### Which of the crystals that contain zirconium has the required maximum zone-centre phonon frequency without LO shift

This search covers 10 crystals that contain zirconium. The goal is a maximum zone-centre phonon frequency without LO shift of 724.9 cm⁻¹ within 20.0 cm⁻¹, and candidates are calculated one after another using MACE-MPA-0 in MACE. The mean atomic mass is already known for every candidate and is listed below.

```json
[
  {"candidate": "BaZrSi2 (Amm2)", "mean atomic mass (u)": 71},
  {"candidate": "Zr2InAgO6 (I-42m)", "mean atomic mass (u)": 50},
  {"candidate": "ZrNbO4 (R-3m)", "mean atomic mass (u)": 41},
  {"candidate": "NaZr2BiO6 (P4mm)", "mean atomic mass (u)": 51},
  {"candidate": "ZrSi6Ge3C4 (R3m)", "mean atomic mass (u)": 38},
  {"candidate": "ZrHfNi8As4 (Cmmm)", "mean atomic mass (u)": 74},
  {"candidate": "ZrHfGe2O8 (I-4m2)", "mean atomic mass (u)": 45},
  {"candidate": "Zr2HfTiS8 (I-42m)", "mean atomic mass (u)": 55},
  {"candidate": "ZrHfGe2O8 (C2/m)", "mean atomic mass (u)": 45},
  {"candidate": "BaSrZrGeO6 (F-43m)", "mean atomic mass (u)": 48}
]
```

In earlier results for crystals that contain zirconium, candidates with a higher mean atomic mass mostly showed a lower maximum zone-centre phonon frequency without LO shift. That trend guides the selection here.

First up is Zr2InAgO6, with a calculated maximum zone-centre phonon frequency without LO shift of 753.8 cm⁻¹. That is above the target, so the next candidate should have a higher mean atomic mass: NaZr2BiO6, whose mean atomic mass is 51 u. It gives 722.3 cm⁻¹. That result is within the tolerance, so this crystal is the one sought.